**Biaxial strain in the (111) plane as a means of setting the birefringence of CuBC4N4 (P-43m)**

Calculations with r2SCAN+D3(BJ) in the unnamed plane-wave code are used to locate the biaxial strain in the (111) plane at which the birefringence of CuBC4N4 (P-43m) reaches 0.022 to within 0.004. Runs are limited to -2.4, -1.2, 0, +1.2 and +2.4 %, and no intermediate settings are available.

A first calculation is made at 0 % and gives 0.000. Because this is below the target and one run cannot show the trend, a second run at −1.2 % is needed. It yields 0.021. The deviation from the target is now within the tolerance. In all, two runs were made.